## Finding a crystal with a wanted band gap among crystals that contain aluminium

A band gap of 2.2 eV, within 0.1 eV, is wanted from one of 10 crystals that contain aluminium. Calculations with optB88-vdW in SIESTA test the candidates one after another. All crystal structures had been relaxed with PBEsol before these calculations. As a guide, here is the known mean atomic mass of every candidate.

| candidate | structure | mean atomic mass (u) |
|---|---|---|
| AlAs | rock salt | 50.95 |
| AlGa2InO6 | Cm | 37.72 |
| AlInO3 | C2/m | 37.96 |
| Al6InSb5As2 | Imm2 | 73.95 |
| YAlO3 | R-3c | 32.78 |
| Al2GaN3 | P3m1 | 27.62 |
| Ta3AlC2 | P6_3/mmc | 98.98 |
| Sc4AlN5 | R-3m | 27.68 |
| AlGa4As4P | R3m | 63.65 |
| Al4As3P | R3m | 45.46 |

Earlier results for crystals that contain aluminium link the two properties: a higher mean atomic mass usually means a smaller band gap. We use this to choose. The first calculation, for Al2GaN3, gives a band gap of 3.1 eV. We need to come down, so we choose AlInO3, whose mean atomic mass is higher, at 37.96 u. This gives 2.2 eV. The target was 2.2 eV, and this crystal meets it. We stop after two runs.